### Search for the biaxial strain in the (100) plane at which YVO4 (I4_1/amd) reaches a target band gap

The target is a band gap of 2.831 eV for YVO4 (I4_1/amd), with an accepted deviation of 0.006 eV. The required biaxial strain in the (100) plane is found from a series of PBEsol calculations in GPAW. Runs are restricted to the settings -2, -1, 0, +1 and +2 %.

At -2 %, a value of 2.947 eV is obtained in the first run.

With the first run made at a limit of the range and its value too high, settings on only one side are left for consideration. 0 % is selected next. The result is 2.880 eV.

From a linear estimate based on the last two results, the target is expected near +1.5 %. The closest setting that can be used is +1 %, where 2.852 eV is obtained.

The last two runs are joined by a straight line, which meets the target at roughly +1.7 %. A run at +2 %, the nearest available setting, yields 2.832 eV.

The search therefore ends, the target of 2.831 eV having been reached within the tolerance after four runs.